Selection of a crystal with a prescribed electron affinity from films that contain mercury

This record addresses the following question: which of 8 films that contain mercury has an electron affinity of 3.755 eV, within 0.050 eV? The electron affinity is calculated for one candidate at a time with PBEsol in GPAW with local orbitals. For reference, the band gaps of the candidates, taken from earlier calculations, are as follows.

| candidate | crystal structure | film | band gap (eV) |
|---|---|---|---|
| CdHgTeS(11-20) | P3m1 | 4.4 Å | 1.99 |
| HgTe(110) | zinc blende | 11.5 Å | 0.43 |
| HgSe(110) | – | 9 Å, Se at the surface | 0.60 |
| Hg2SeS(110) | – | 9 Å, S at the surface | 0.62 |
| ZnHgS2(11-20) | P3m1 | 3.9 Å | 2.35 |
| MgHgTeSe(11-20) | P3m1 | 6.7 Å | 1.57 |
| Cd2HgTe2Se(11-20) | P3m1 | 4.5 Å | 1.89 |
| Hg2TeSe(110) | – | 9 Å, Te at the surface | 0.50 |

In earlier results for films that contain mercury, the electron affinity was mostly smaller when the band gap was larger. This tendency is used to select among the candidates.

For Hg2SeS(110), the first crystal calculated, the electron affinity is 4.938 eV. The value is above the target. Next comes a crystal with a larger band gap: ZnHgS2(11-20), at 2.35 eV. Its result is 3.741 eV. This crystal is the one that was sought, and the search ends here.